Finding the biaxial strain in the (0001) plane that gives AlGa3O6 (R3) its target volume per atom

At which biaxial strain in the (0001) plane does the volume per atom of AlGa3O6 (R3) hit 9.965 Å³, within 0.030 Å³? We find out by running PBE calculations in VASP. The choice is restricted to the settings we can actually run, which are 0, +1.5, +3 and +4.5 %.

At 0 %, the first result is 9.751 Å³. So far the result is too low. We know that stretching a crystal usually gives it more volume, so that points to +1.5 % as the next setting. It gives 9.951 Å³. The search ends here, since this is within the tolerance. Total: two runs.